Among 12 crystals that contain strontium, the one with a mean nearest-neighbour distance of 2.77 Å, within 0.04 Å, was sought. The mean nearest-neighbour distance was calculated for one candidate at a time at the PET-MAD-S 1.6 level with UPET 0.3.1.

Values of the mean atomic mass, available for all candidates beforehand, are collected below.

<table>
<tr><th>candidate</th><th>structure</th><th>mean atomic mass (u)</th></tr>
<tr><td>Sr3AsN</td><td>Pm-3m</td><td>70</td></tr>
<tr><td>Sr2ZrHfO6</td><td>P4/mmm</td><td>54</td></tr>
<tr><td>Sr3CdSiGe4</td><td>Cm</td><td>77</td></tr>
<tr><td>SrNb3C6</td><td>R3m</td><td>44</td></tr>
<tr><td>BaSrO2</td><td>R-3m</td><td>64</td></tr>
<tr><td>SrCaBi</td><td>Imm2</td><td>112</td></tr>
<tr><td>BaSrIn6</td><td>Fm-3m</td><td>114</td></tr>
<tr><td>RbSrCl3</td><td>P4/mbm</td><td>56</td></tr>
<tr><td>CsSrF3</td><td>R-3c</td><td>56</td></tr>
<tr><td>BaSrMg4Bi4</td><td>P-3m1</td><td>116</td></tr>
<tr><td>SrZn2</td><td>cubic Laves</td><td>73</td></tr>
<tr><td>SrCa2F6</td><td>I4/mmm</td><td>31</td></tr>
</table>

Earlier results for crystals that contain strontium show that those with a higher mean atomic mass mostly have a larger mean nearest-neighbour distance. This trend was used to guide the choice of candidates.

The first candidate was Sr2ZrHfO6, for which a mean nearest-neighbour distance of 2.23 Å was obtained. A crystal with a higher mean atomic mass was required, since the result was too low. For Sr3CdSiGe4, with 77 u, the calculation yielded 2.78 Å. This crystal is therefore the one that was sought, and the search was ended.